Control of strain normal to the plane in LiF (wurtzite) by biaxial strain in the (0001) plane

The aim is to find the biaxial strain in the (0001) plane that brings the strain normal to the plane of LiF (wurtzite) to −3.257 % with a tolerance of 0.300 %. Calculations are carried out at the WC level in Quantum ESPRESSO. Runs are available exclusively at -2, -1, +1 and +2 %, and no intermediate settings were examined.

The search begins at +1 %, where the value is −1.408 %. The present value is too high. Because a crystal that is stretched in a plane usually gets thinner across it, the appropriate next setting is +2 %, and this yields −3.242 %. As this matches −3.257 % within the tolerance, the procedure is complete after two runs.